The share of Si replaced by Ge at which SiO2 (P6_322) reaches a chosen mean nearest-neighbour distance

This section determines the share of Si replaced by Ge for which SiO2 (P6_322) attains a mean nearest-neighbour distance of 1.69 Å, to within 0.01 Å, using MACE-MPA-0+D3(BJ) calculations in MACE 0.3.16. Runs can be carried out only at 0, 25, 50, 75 and 100 %, so the answer has to be found among these settings.

As a starting point, a run at 25 % yields 1.63 Å. With the value below the target and only one run available, it is not clear in which direction to proceed, so the setting is tried at 75 % as well. This gives 1.70 Å.

With this result the target of 1.69 Å is met within the tolerance, and the search ends. If the results are interpolated, the setting for exactly 1.69 Å comes out at roughly 67.9 %.